At which pressure does the lattice parameter a of GaB5P3N3 (P-6m2) reach 3.0234 Å, within 0.0005 Å? This is answered by calculations with rev-vdW-DF2 in VASP. Within this protocol, a run can be made at each of 0, 0.5, 1, 1.5 and 2 GPa, and at no setting outside this list.

A first calculation at 0 GPa returns 3.0334 Å.

The present result is too high, and pressure usually shortens the lattice parameters. This points to 1 GPa as the next setting. There the value comes out at 3.0282 Å.

The last two runs, joined by a straight line, point to roughly 1.92 GPa. The closest setting that can be used is 2 GPa, and it yields 3.0231 Å.

With this the target of 3.0234 Å is met within the tolerance, and the search is complete.

Each run mentioned above appears once in the table below, in the order of execution.

\begin{tabular}{lr}
\hline
pressure (GPa) & a (Å) \\
\hline
0 & 3.0334 \\
1 & 3.0282 \\
2 & 3.0231 \\
\hline
\end{tabular}